Selection from crystals that contain sodium by maximum zone-centre phonon frequency without LO shift

A crystal with a maximum zone-centre phonon frequency without LO shift of 218.41 cm⁻¹, within 10.00 cm⁻¹, was sought among 11 crystals that contain sodium. The maximum zone-centre phonon frequency without LO shift was calculated for one candidate after another with WC in SIESTA 5.4.2.

The mean nearest-neighbour distance of each candidate is known from earlier calculations and is listed below.

```
candidate          mean nearest-neighbour distance (Å)
Na3Sb (P6_3/mmc)                                  3.12
Na6SeC (Pmmm)                                     2.61
NaSbSeO (R3m)                                     2.57
NaCuSe (P4/nmm)                                   2.67
NaLiS2 (P6_3/mmc)                                 2.45
Na6BiP (P-6m2)                                    2.97
Na3BrCl2 (Immm)                                   2.83
KNa2Cl3 (Immm)                                    2.84
NaAgAs (P6_3/mmc)                                 2.81
Na6TeC (Pmmm)                                     2.65
NaAgO (P4/mmm)                                    2.16
```

Among crystals that contain sodium, earlier results indicate that the maximum zone-centre phonon frequency without LO shift is mostly lower where the mean nearest-neighbour distance is larger. This served as a guide in the search.

The first candidate taken was Na6TeC, and its maximum zone-centre phonon frequency without LO shift came out as 315.43 cm⁻¹. Too high a result was obtained, and the next candidate, KNa2Cl3, was picked for its larger mean nearest-neighbour distance of 2.84 Å. Its result is 211.31 cm⁻¹. This crystal is therefore the one that was looked for, and the search was ended there.